I sought the biaxial strain in the (0001) plane at which the density of Nb3Te4 (P6_3/m) reaches 7.15 g/cm³ within 0.01 g/cm³, using PBE calculations in GPAW 26.7.0. Calculations can be carried out only at the following settings: 0, +0.5, +1 and +1.5 %.

My first run used +1.5 % and gave a value of 7.01 g/cm³.

The value obtained so far was too low. Since stretching a crystal usually lowers its density, I chose +0.5 % as the next setting, which gave 7.10 g/cm³.

The last two runs, joined by a straight line, point to about −0.06 %. At 0 %, the closest available setting, I obtained 7.15 g/cm³.

This is close enough to 7.15 g/cm³ to fall within the tolerance, so no further runs were needed.